## Finding which of the sheets that contain tantalum reach a wanted density of states near the Fermi level

Here 10 sheets that contain tantalum are screened for a density of states near the Fermi level of 0.52 states/eV per atom, within 0.01 states/eV per atom. The density of states near the Fermi level of each candidate is computed separately with r2SCAN in the unnamed plane-wave code.

The table below lists the mean nearest-neighbour distance for each candidate. The values come from earlier calculations.

\begin{tabular}{lr}
\hline
candidate & mean nearest-neighbour distance (Å) \\
\hline
TaSeS & 2.514 \\
Ta2W2MoS10 & 2.418 \\
TaWTe3S & 2.574 \\
TaMo3Se8 & 2.538 \\
TaWMo2Se8 & 2.542 \\
TaAsCl & 2.588 \\
TaMoSe4 & 2.556 \\
TaFeSe4 & 2.447 \\
TaWSe2S2 & 2.467 \\
TaNbMo2Se8 & 2.555 \\
\hline
\end{tabular}

Earlier results for sheets that contain tantalum point to a relation between mean nearest-neighbour distance and density of states near the Fermi level. A larger mean nearest-neighbour distance mostly comes with a higher density of states near the Fermi level. The search is guided by this relation.

1. The first calculation is for TaFeSe4. It yields a density of states near the Fermi level of 0.24 states/eV per atom.
2. Since the result is too low, TaNbMo2Se8 is chosen next for its larger mean nearest-neighbour distance of 2.555 Å. It yields 0.49 states/eV per atom.
3. A straight line through the last two points indicates a mean nearest-neighbour distance of about 2.568 Å, and TaWTe3S, whose mean nearest-neighbour distance of 2.574 Å is the nearest among the rest, returns 0.37 states/eV per atom.
4. The rule of thumb fails for TaWTe3S, whose result moved away from the target. The mean nearest-neighbour distance does not determine everything. A result that is too low calls for a larger mean nearest-neighbour distance. The candidate TaAsCl has 2.588 Å. It yields 0.52 states/eV per atom.

The result meets the target of 0.52 states/eV per atom within the tolerance. This crystal is the one sought, and the search ends after four runs.